Picking a crystal by its mean nearest-neighbour distance from crystals of three elements

In this exercise I search 10 crystals of three elements for a mean nearest-neighbour distance of 2.21 Å, within 0.04 Å, calculating one candidate at a time with LDA in CP2K. For each candidate I already have the mean atomic mass, shown in the table below.

```
candidate         structure  mean atomic mass (u)
Sb2TeSe                P3m1                   113
Bi2SbSe3               P3m1                   129
MgZr2O5                Cmcm                    36
MnCdSe2                R-3m                    81
MoSnSe4              P2_1/m                    88
AlGaO3     cubic perovskite                    29
AlIn3P4               I-43m                    62
Zn2SeS                   Cm                    60
Cu2GeS3                Imm2                    49
Al2CO                 P-6m2                    20
```

Among crystals of three elements, earlier results show that a higher mean atomic mass mostly comes with a larger mean nearest-neighbour distance. So I use the mean atomic mass to decide which candidate to try.

The first candidate is Zn2SeS, and its mean nearest-neighbour distance comes out as 2.33 Å. Too high. The next candidate should have a lower mean atomic mass, so I pick Cu2GeS3 (49 u), which gives 2.22 Å. So this crystal is the one I wanted, and I stop here.